At which biaxial strain in the (001) plane does the volume per atom of CsAuSe (Cmcm) reach 38.018 Å³, within 0.060 Å³? Calculations with r2SCAN in VASP answer this question. For this search, the permitted settings are 0, +0.75, +1.5 and +2.25 % and no others.

With the first setting, 0 %, the value is 36.889 Å³. Because stretching a crystal usually gives it more volume, a value that is too low calls for a move toward +1.5 %. The run there gives 37.612 Å³.

A straight line through the last two runs reaches the target at about +2.34 %. The nearest available setting is +2.25 %, which gives 37.992 Å³. With this, the search is complete after three runs.